At which biaxial strain in the (001) plane does the volume per atom of BAs (zinc blende) reach 13.59 Å³, within 0.03 Å³? Calculations with GFN1-xTB in tblite 0.8.0 answer this. Runs could be performed at 0, +1, +2 and +3 % and at no other settings.

To begin with, a run at +2 % gives 13.42 Å³.

Here the value was too low, and stretching a crystal usually gives it more volume. The next setting chosen on that basis was +3 %, giving 13.60 Å³.

The result falls within the tolerance, which concluded the search.

For exactly 13.59 Å³, interpolation between the runs suggests about +2.94 %.